For GaAs (zinc blende), the task is to tune the share of Ga replaced by B until the mean nearest-neighbour distance is 2.22 Å, within 0.02 Å. Each setting is calculated with PET-OMAD-S in UPET 0.3.1. We can run the calculation at 0, 25, 50, 75 and 100 %, but not at settings between these values.

The search begins at 75 %, with a result of 2.15 Å.

This is too low. A single run says nothing about which way the value moves, so we tried 25 % as well and got 2.25 Å.

A straight line through the last two runs reaches the target at about 40 %. The nearest setting available is 50 %, and it gives 2.21 Å.

That result falls inside the tolerance, and the search ends after three runs.